Search over biaxial strain in its plane for a prescribed minimum direct gap of Bi2Te3 (single layer)

The question addressed here is which biaxial strain in its plane gives Bi2Te3 (single layer) a minimum direct gap of 1.496 eV, with a tolerance of 0.009 eV. The answer is obtained from PBE+D3(BJ) calculations in CP2K. Calculations are available only at the following settings: -1, 0, +1 and +2 %.

At 0 %, the starting point, the calculation returns 1.437 eV. The value falls short of the target, but one run alone does not indicate the direction of change. A second calculation at +2 % gives 1.323 eV.

A straight line through the last two runs reaches the target at about -1.0 %. The nearest available setting is -1 %, which gives 1.494 eV. The result at -1 %, 1.494 eV, lies within the tolerance, and the search ends after three runs.